Locating a chosen band gap within crystals of three elements

Among 10 crystals of three elements, I searched for one whose band gap equals 2.58 eV to within 0.20 eV, using HSE06 calculations in VASP, one candidate at a time. The crystal structures had been relaxed with PBEsol before these calculations.

The table below gives the known mean atomic mass for every candidate.

| candidate | structure | mean atomic mass (u) |
|---|---|---|
| Ti2SeN2 | Cmc2_1 | 40.5 |
| Si3SnO8 | Pmmm | 27.6 |
| GaB3Sb4 | P-43m | 73.6 |
| Rb2Pd3S4 | Fddd | 68.7 |
| HgPb2Te3 | P-3m1 | 166.3 |
| Cs2TiCl6 | Fm-3m | 58.5 |
| Al3SbP2 | I-4m2 | 44.1 |
| KAlO2 | Fd-3m | 24.5 |
| BaPb3Se4 | Pm-3m | 134.4 |
| AuAsS | Pnma | 101.3 |

For crystals of three elements, earlier calculations show that the band gap mostly falls as the mean atomic mass rises: a higher mean atomic mass usually comes with a smaller band gap. This guided my choice.

Starting with Cs2TiCl6, I obtain 3.58 eV. Since the result exceeds the target, the next candidate has a higher mean atomic mass. I took GaB3Sb4 (73.6 u) and obtained 0.25 eV. A linear estimate from the last two points gives a mean atomic mass of about 63.0 u, so I chose Rb2Pd3S4, whose mean atomic mass of 68.7 u is the nearest among the remaining candidates. This gives 2.50 eV. The search therefore ends here, with this crystal as the one sought.